Target: a lattice parameter a of 10.36 Å, within 0.10 Å. Candidates: 15 crystals with the spinel structure. Each is calculated in turn with PBE in VASP 6.6.1. The table lists the known mean atomic mass for each candidate.

| candidate | mean atomic mass (u) |
|---|---|
| Mg2SiO4 | 20 |
| MnRh2O4 | 46 |
| LiMn2S4 | 35 |
| In2HgS4 | 80 |
| LiMn2Se4 | 62 |
| MgCr2O4 | 27 |
| In2CdSe4 | 94 |
| Sc2CdS4 | 47 |
| Al2CdS4 | 42 |
| Y2CdS4 | 60 |
| Ga2CuO4 | 38 |
| Y2MnSe4 | 78 |
| Lu2HgS4 | 97 |
| CaCr2S4 | 39 |
| La2CdS4 | 74 |

The choice is guided by earlier results for crystals with the spinel structure: where the mean atomic mass is higher, the lattice parameter a is mostly larger as well. Starting with La2CdS4 gives 11.78 Å. Too high. Next comes Sc2CdS4, with a lower mean atomic mass of 47 u. Result: 10.83 Å. A linear estimate from the last two results gives a mean atomic mass of about 34 u. The closest remaining candidate is LiMn2S4, with 35 u. It gives 9.84 Å. By a straight line through the two latest results, the target lies near a mean atomic mass of 41 u. Al2CdS4, at 42 u, is nearest and gives 10.37 Å. The result lies within the tolerance, so this is the crystal being sought.